10 crystals of space group I422 are candidates. Goal: mean nearest-neighbour distance 2.635 Å within 0.010 Å. The mean nearest-neighbour distance of each is computed in turn with PBE in Quantum ESPRESSO. The table lists the mean atomic mass of each candidate, known beforehand.

```
candidate	mean atomic mass (u)
Al4NiPt	60.3
Al4CuPt	61.1
Zr4CoCu	81.2
Al4CoPt	60.3
ZnCdCu2F8	38.1
NiHgPb4	181.3
Zr4CoAg	88.6
Zr4CoHg	104.1
Zr4CoAu	103.5
MnIn4Au	118.5
```

Earlier results for crystals of space group I422 show that those with a higher mean atomic mass mostly have a larger mean nearest-neighbour distance. This guides the choice of candidates.

The search begins with ZnCdCu2F8, which gives 1.989 Å. That is too low. Next comes a crystal with a higher mean atomic mass: MnIn4Au, at 118.5 u. It gives 2.891 Å. The last two results, joined by a straight line, place the target near a mean atomic mass of 95.7 u. Zr4CoAg, with 88.6 u, is closest of those left. Result: 2.782 Å. Too high. Next is Al4CuPt, with the lower mean atomic mass of 61.1 u, giving 2.589 Å. The value is too low. Zr4CoCu, with a higher mean atomic mass of 81.2 u, comes next and gives 2.721 Å. No remaining candidate has a mean atomic mass between 61.1 u and 81.2 u, the range implied by the results so far and by the search rule. The search therefore ends without a match. Closest value: 2.589 Å, for Al4CuPt.